For SiS2 (CdI2 type), the biaxial strain in the (0001) plane is sought that gives a minimum direct gap of 1.831 eV, with a tolerance of 0.007 eV. All runs use LDA in SIESTA. The available settings are limited to -1.5, 0, +1.5 and +3 %, and each run uses one of these.

An initial run at 0 % returns 1.882 eV. The value exceeds the target, and one run does not show which way to go, so -1.5 % is tried next. It gives 1.928 eV. On a linear estimate the target lies at about +1.7 %. Of the settings available, +1.5 % is nearest. It gives 1.834 eV. This is within the tolerance, and the search ends.